**Exercise: setting the mean nearest-neighbour distance of La2ScAlO6 (R-3) by changing the biaxial strain in the (0001) plane**

In this exercise, we look for the biaxial strain in the (0001) plane at which La2ScAlO6 (R-3) has a mean nearest-neighbour distance of 2.034 Å, to within 0.002 Å. The calculations use PET-OMat-S in UPET. The available runs cover -2, -1, 0, +1 and +2 %, and no other settings.

Our first run is at 0 %. The result is 2.046 Å. We move to -1 %, since the value so far is too high and stretching a crystal usually moves its atoms apart. This run gives 2.034 Å. We are within the tolerance now, so the search stops here after two runs.